We have 10 crystals of three elements, and we want to find one with a c-axis lattice thermal conductivity at 300 K of 24.33 W/(m K), within 1.00 W/(m K). The c-axis lattice thermal conductivity at 300 K is calculated with PBEsol in VASP 6.6.1, one candidate at a time.

The following table gives one value per candidate: its Debye temperature, as found in earlier calculations.

```
candidate,structure,elastic Debye temperature (K)
Al4Sb3As,R3m,298.03
Ga3P2N,I-4m2,464.78
NaMgSb,P4/nmm,239.06
LaLuO3,P-6m2,314.04
InAlSb2,R3m,230.87
K2PtCl4,P4/mmm,167.33
Ca2AsBr,R-3m,267.48
Zr2N2O,I4/mmm,388.65
GaCuO2,P6_3/mmc,473.33
Al3Sb2As,I-4m2,305.90
```

Let us use what is already known about crystals of three elements. For these crystals, earlier results show that a higher Debye temperature mostly comes with a higher c-axis lattice thermal conductivity at 300 K, and this helps us decide which candidate to try. To begin, we calculate GaCuO2 and obtain a c-axis lattice thermal conductivity at 300 K of 39.31 W/(m K). The result is above the target. Moving to a lower Debye temperature leads to Zr2N2O, whose Debye temperature is 388.65 K. The calculation gives 15.22 W/(m K). Too low, so next comes Ga3P2N with a higher Debye temperature of 464.78 K, giving 25.02 W/(m K). That is within the tolerance, which means we have found the crystal we wanted.